Finding the biaxial strain in the (100) plane that gives GeSnSe2 (Cmc2_1) the desired band gap

The aim here is to find the biaxial strain in the (100) plane at which the band gap of GeSnSe2 (Cmc2_1) reaches 0.341 eV within 0.006 eV, using rev-vdW-DF2 calculations in VASP. Runs are available at 0, +0.8, +1.6 and +2.4 % and at no other settings, which means the setting in question can only be one of these.

Starting at +0.8 %, the calculation gives 0.276 eV.

Since the value is too low and one run cannot indicate the direction, a second calculation is carried out at +1.6 %, with a result of 0.319 eV.

Continuing in the same direction, the next run at +2.4 % gives 0.344 eV.

This satisfies the tolerance, and the search is complete.